We seek the biaxial strain in the (0001) plane at which Al2Ga3InN6 (P3m1) has a minimum direct gap of 1.85 eV, to within 0.01 eV, and we use HSE06@PBE in GPAW to find it. Before these calculations, we relax the crystal structures with PBE. The calculations cover only the settings -2.4, -1.2, 0, +1.2 and +2.4 %.

The first run, at 0 %, gives 1.98 eV. We are above the target but cannot yet tell which way to move, so we calculate at +2.4 % as well. This gives 2.01 eV. The previous step moves away from the target. We therefore run at -1.2 %, on the opposite side, and obtain 1.92 eV. The last change points the right way without reaching the target, so we push on to -2.4 %. There we find 1.85 eV. The value falls within the tolerance, which concludes the search.